This search asks which share of Sc replaced by Ga gives Sc2GeO5 (C2/c) a longitudinal speed of sound of 7.17 km/s, to within 0.03 km/s. Each step is a PBEsol calculation in the unnamed code. Each candidate setting must come from this list: 0, 33.3, 41.7 and 100 %.

Starting at 100 %, we get 6.73 km/s. No setting lies past the first one, and that first run gives a value that is too low. The search therefore turns to the remaining side and tries 33.3 %, which produces 7.24 km/s. Drawing a straight line through the two latest points puts the target near 42.5 %. At 41.7 %, the nearest setting we can use, the value is 7.16 km/s. This result lies close enough to the target of 7.17 km/s, and the search ends after three runs.

The table that follows brings the runs together in the order in which we performed them.

```
share replaced (%)  longitudinal speed of sound (km/s)
100                                               6.73
33.3                                              7.24
41.7                                              7.16
```